Calculations with PBEsol in VASP 6.6.1 were used to find the share of Cs replaced by Rb at which CsCl (CsCl type) has a transverse speed of sound of 1.625 km/s, within 0.008 km/s. The accessible settings are restricted to 0, 33.3, 66.7 and 100 %.

At 33.3 %, the first calculation gave 1.646 km/s. Since one run alone gives no direction and the value was too high, a second run followed at 66.7 %. It yielded 1.707 km/s. Reversing the direction, we ran next at 0 %, which gave 1.625 km/s. This meets the tolerance. In total, the search required three runs.